This section follows a search for the pressure at which the volume per atom of Y2GaAg (P4/mmm) equals 21.664 Å³ within 0.080 Å³, using PBEsol in VASP. We cannot choose the setting freely, because runs are possible only at 0, 1.5, 3 and 6 GPa.

We start at 0 GPa and obtain 22.443 Å³. As pressure lowers the volume per atom, and the present value is too high, the search moves towards 1.5 GPa. With this setting we obtain 22.008 Å³. From a straight line through the two latest points, the target should lie near 2.7 GPa. The closest setting available, 3 GPa, yields 21.616 Å³. With this value inside the tolerance, the search is complete after three runs.

For reference, the runs described in this section are gathered below, listed in the order in which they were performed.

```
pressure (GPa)  volume per atom (Å³)
0                             22.443
1.5                           22.008
3                             21.616
```